Search among films that contain arsenic for a given ionisation energy

Task: find, among 12 films that contain arsenic, a crystal whose ionisation energy is 4.399 eV (tolerance 0.020 eV). Method: r2SCAN, program: unnamed code, one candidate per run. From earlier calculations, the band gap of every candidate is known. The values are:

| candidate | crystal structure | film | band gap (eV) |
|---|---|---|---|
| Zn2GeSnAs4(100) | I-4 | 11.5 Å | 0.6 |
| GaInAs2(11-20) | R3m | 6.2 Å | 0.6 |
| In6SbAs2P3(10-10) | P31m | 19.5 Å | 0.8 |
| Al3InSb3As(11-20) | R3m | 8.7 Å | 0.8 |
| ZnInAsSe(11-20) | R3m | 16.7 Å | 1.2 |
| AlGaIn4As6(010) | Cm | 6.3 Å | 0.8 |
| NiAsP(010) | Pca2_1 | 5.6 Å | 0.2 |
| GaIn2AsP2(010) | Cc | 12.3 Å | 1.4 |
| Ga2In3As5(100) | Imm2 | 8.4 Å | 1.3 |
| CuAsS(100) | Pnma | 16.9 Å | 0.2 |
| In5AsP4(11-20) | R3m | 8.5 Å | 1.5 |
| AlGa3As2P2(010) | Cm | 7.9 Å | 1.5 |

For films that contain arsenic, earlier results indicate that the ionisation energy is mostly higher where the band gap is larger. The choice of candidates follows this trend.

1. First candidate: In6SbAs2P3(10-10), with 5.004 eV.
2. The last result is too high, so the next candidate has a smaller band gap: CuAsS(100), with 0.2 eV. It gives 4.386 eV.

This is the crystal that was looked for. The search took two runs.